Calculations with PBE in the unnamed plane-wave code are used to locate the biaxial strain in the (0001) plane at which the density of In2AsN (R3m) equals 6.20 g/cm³ to within 0.01 g/cm³. Runs are available only at -3, -2, -1 and 0 %.

The first run, at 0 %, gives 5.94 g/cm³.

The current value is too low, and stretching a crystal usually lowers its density. This points to −1 % as the next setting. It gives 6.02 g/cm³.

A straight line through the last two runs reaches the target at about −3.3 %. The nearest available setting, −3 %, gives 6.19 g/cm³.

The result matches the target of 6.20 g/cm³ within the tolerance, so the search stops after three runs.